Goal: a minimum direct gap of 2.879 eV (within 0.030 eV) for LiGaO2 (P4/mmm), to be reached by adjusting the strain along [001] under uniaxial stress. All runs used G0W0@PBE in VASP. Geometry: relaxed with PBE prior to the calculations recorded here. The runs were limited to -3, -2, -1 and 0 %. No other settings were possible.

Run 1 was made at 0 % and gave 2.320 eV. The first run had used a setting at one end of the range, and its result was too low. Only settings on one side were left, so -1 % came next. It gave 2.514 eV. A straight line through the last two runs reached the target at about -2.9 %. The nearest available setting was -3 %, which gave 2.886 eV. This result was close enough to the target of 2.879 eV, within the tolerance, and the search was finished.